**Finding the share of Ge replaced by C at which SiGe (zinc blende) reaches a set lattice parameter a**

The aim is the share of Ge replaced by C at which the lattice parameter a of SiGe (zinc blende) comes to 5.581 Å, within 0.060 Å. The runs use PET-MAD-S 1.6 in UPET. Calculations are available only at 0, 25, 75 and 100 %.

A first calculation at 25 % returns 5.239 Å. The value lies below the target. With one point the direction is unknown, so a second run follows at 0 %, giving 5.554 Å. The value falls within the tolerance, and no further runs are needed.